The task was to determine at which biaxial strain in its plane ZrSnTe2S2 (single layer) has a mean nearest-neighbour distance of 2.701 Å to within 0.001 Å. I answered it with rev-vdW-DF2 runs in CP2K. Calculations can be carried out at -0.75, 0, +0.75 and +1.5 % and at no other setting.

At 0 %, the first result was 2.692 Å. The value so far is too low. Since stretching a crystal usually moves its atoms apart, I moved to +0.75 %, which gave 2.697 Å. A straight line through the last two runs reaches the target at about +1.35 %. The nearest available setting is +1.5 %, which gave 2.701 Å. The result lies within the tolerance of the target, so no further runs are needed.